This search identifies, among 11 crystals that contain gallium, a crystal whose band gap equals 2.5 eV within 0.1 eV, calculating one candidate at a time (PBE, Quantum ESPRESSO). Before these calculations, each structure was relaxed with LDA.

Each candidate's mean atomic mass is available beforehand:

| candidate | structure | mean atomic mass (u) |
|---|---|---|
| AlGa2N3 | P3m1 | 35 |
| Ga4AsP3 | Amm2 | 56 |
| AlGaInN3 | P2_1 | 42 |
| Ga2AsP | P3m1 | 61 |
| Ga4SbP3 | Amm2 | 62 |
| Ga6AsP2N3 | P31m | 50 |
| Al2Ga2P3N | Amm2 | 38 |
| ScGaO3 | R-3 | 33 |
| Ga2InN3 | P3m1 | 49 |
| Al2GaInO6 | Cm | 33 |
| AlGa2InO6 | R3 | 38 |

The choice is guided by earlier results for crystals that contain gallium: those with a higher mean atomic mass mostly have a smaller band gap.

For AlGaInN3, the first candidate, the band gap is 1.8 eV.

This is too low, so a crystal with a lower mean atomic mass follows: Al2Ga2P3N (38 u), giving 0.0 eV.

The step to Al2Ga2P3N went the wrong way, showing that the mean atomic mass is not all that counts. We continue. To raise the result, the next candidate has a lower mean atomic mass: ScGaO3 at 33 u, yielding 4.5 eV.

The linear estimate is a mean atomic mass of about 35 u. AlGa2N3, whose mean atomic mass is 35 u, comes nearest and gives 2.5 eV.

This is the crystal sought, found after four runs.